**Which of the crystals that contain hafnium has the wanted formation energy?**

We search 10 crystals that contain hafnium for a formation energy of -0.9467 eV/atom, within 0.0900 eV/atom, using SevenNet-l3i5 calculations in SevenNet, one candidate after another.

For every candidate, the mean atomic mass is already available:

| candidate | structure | mean atomic mass (u) |
|---|---|---|
| ZrHfTaNb2N5 | Imm2 | 70.65 |
| HfTi3CN3 | P4mm | 47.02 |
| HfTiS4 | P2_12_12 | 59.10 |
| Hf2Ta3WC6 | C2 | 96.31 |
| Ba2ScHfO6 | Fm-3m | 59.41 |
| Hf7NbC4 | R3m | 115.87 |
| ZrHf2C3 | Cmcm | 80.71 |
| HfTiNb3Ru5 | Pm | 101.04 |
| Hf2SiSnO8 | Pmm2 | 52.65 |
| Hf2In3Au3 | Amm2 | 161.54 |

To pick the next candidate, we use a trend seen in earlier results for crystals that contain hafnium: a higher mean atomic mass mostly comes with a higher formation energy.

1. The search begins with Hf2Ta3WC6, whose formation energy is -0.6624 eV/atom.
2. Too high. A lower mean atomic mass is needed, so ZrHf2C3 (80.71 u) is next, giving -0.9533 eV/atom.

That is within the tolerance, so this crystal is the answer, found after two runs.